The question addressed here is what pressure gives Ta2NbVN4 (P3m1) a mean nearest-neighbour distance of 1.9306 Å, within 0.0007 Å. It is answered by a sequence of PET-OMAD-S calculations in UPET 0.3.1. Calculations are available only at the following settings: 0, 1.5, 3, 4.5 and 6 GPa.

A first calculation at 0 GPa returns 1.9343 Å. So far the result is too high. It is known that pressure usually brings the atoms closer together. The search therefore moves to 1.5 GPa, which yields 1.9304 Å. The result is within the tolerance, so no further run is needed. In total, two runs were made.